Runs with r2SCAN in the unnamed plane-wave code are used to find the strain along [0001] under uniaxial stress at which CdS (wurtzite) reaches a transverse strain of 0.4 %. A deviation of up to 0.1 % is accepted. The settings available for runs are -2, -1, +1 and +2 %, and no others.

The first run, at +1 %, gives -0.3 %. So far the result is too low. Since a crystal that is stretched in one direction usually shrinks across it, the next run uses -2 %. The result is 0.7 %.

Drawing a straight line through the last two results gives about -1.1 %. The nearest setting we can use is -1 %. There the value is 0.3 %. This result meets the target. The search stops after three runs.